For GaInTeSe (P-3m1), the question is which biaxial strain in the (0001) plane gives a density of 5.412 g/cm³ within 0.010 g/cm³. Each run is a PBE+D3(BJ) calculation in VASP. Calculations are available only at -1, 0, +1 and +2 %.

The first run, at 0 %, gives 5.494 g/cm³. The current result is too high, and stretching a crystal usually lowers its density. The search therefore moves to +1 %. This gives 5.419 g/cm³. With this run the target of 5.412 g/cm³ is reached within the tolerance, after two runs in all.